Selecting among crystals that contain silicon by Debye temperature

Which of 9 crystals that contain silicon has a Debye temperature of 855.5 K, within 10.0 K? The candidates were calculated one at a time with rigid-ion Morse in LAMMPS 22 Jul 2025 to answer this. For each candidate, the volume per atom is already known from previous calculations and is shown below.

```
candidate            volume per atom (Å³)
Li2Al2Si3GeO12 (P1)                10.038
SiO2 (P6_222)                      13.846
TiSiGe2O8 (Cmmm)                    9.395
Ti2SiSnO8 (Pmmm)                   10.317
Si6GeSnO16 (C2)                    14.830
SnSiO4 (F-43m)                     22.533
ZnSiO3 (R3c)                        8.852
Mg3ZnSi2O8 (P-3m1)                 10.671
Zn4SiGeO8 (P3m1)                   10.717
```

Since earlier results for crystals that contain silicon mostly pair a larger volume per atom with a lower Debye temperature, candidates were chosen with this in mind.

The first calculation, for Zn4SiGeO8, gives a Debye temperature of 395.4 K. To raise the value, the search moves to a smaller volume per atom and takes TiSiGe2O8 (9.395 Å³), which gives 850.9 K. The value is close enough to 855.5 K to identify this crystal as the one sought, after two runs.